At which biaxial strain in the (001) plane does the minimum direct gap of ZrHf3O8 (Amm2) come to 4.56 eV, within a tolerance of 0.01 eV? To answer this, a series of optB88-vdW calculations was run in CP2K. The calculations start from crystal structures that had already been relaxed with PBE. Calculations are available only at -0.8, 0, +0.8 and +1.6 %, so the answer can be given only in terms of these settings.

The first setting tried is +1.6 %, which gives 4.27 eV. The opening run used a setting at the limit of the range, and its value turned out to be too low. This left only one side of the range open, so the search moved on to 0 %, where the value was 4.54 eV.

This is closer to the target but still short of it, and the search therefore continues in the same direction at −0.8 %, which yields 4.59 eV. The search ends without a setting that meets the tolerance. The target of 4.56 eV lies between the results at the neighbouring settings −0.8 % and 0 %, yet neither comes close enough, the nearer being 0 % with 4.54 eV. A straight line between the two results would reach the target at about −0.32 %.